We looked for the biaxial strain in the (001) plane that brings the volume per atom of LaAlO3 (Imma) to 11.168 Å³ (tolerance 0.030 Å³), calculating with r2SCAN+D4 in VASP 6.6.1. Calculations can only be run at the following settings: 0, +1.2, +2.4 and +3.6 %.

We started at +3.6 %, which gives 11.385 Å³. At this stage the value is too high. Given that stretching a crystal usually gives it more volume, the next setting is +1.2 %, at 10.983 Å³. From the last two runs, a linear estimate gives roughly +2.3 %. The run at +2.4 %, the closest available, yields 11.181 Å³. That falls within the tolerance, which ends the search after three runs.